# Setting the density of Co2P (Pnma) by adjusting the biaxial strain in the (100) plane

Here I determine the biaxial strain in the (100) plane at which Co2P (Pnma) reaches a density of 7.77 g/cm³, within 0.01 g/cm³, by calculation with PET-OMat-S in UPET 0.3.1. Only the following settings can be computed: -1.2, 0, +1.2 and +2.4 %.

The first run, at 0 %, gives 7.69 g/cm³.

With the value too low, I use the fact that stretching a crystal usually lowers its density and pick −1.2 % next. This gives 7.77 g/cm³. This satisfies the tolerance, so no further run is needed.